Finding the share of Si replaced by Nb that gives SiS2 (CdI2 type) a target lattice parameter a

At what share of Si replaced by Nb does the lattice parameter a of SiS2 (CdI2 type) reach 3.2977 Å, to within 0.0020 Å? This is answered with a series of r2SCAN+D3(BJ) calculations in the unnamed plane-wave code. The permitted settings are fixed at 0, 4.17, 6.25 and 11.11 %, and no other values can be requested.

The search begins with a run at 4.17 %. The result is 3.2896 Å. Too low. A single run cannot indicate the direction of change, so we try 0 % next, which gives 3.2746 Å.

A straight line through the last two runs reaches the target at about 6.4 %. The nearest available setting is 6.25 %, which gives 3.2990 Å. This meets the target of 3.2977 Å within the tolerance, which concludes the search.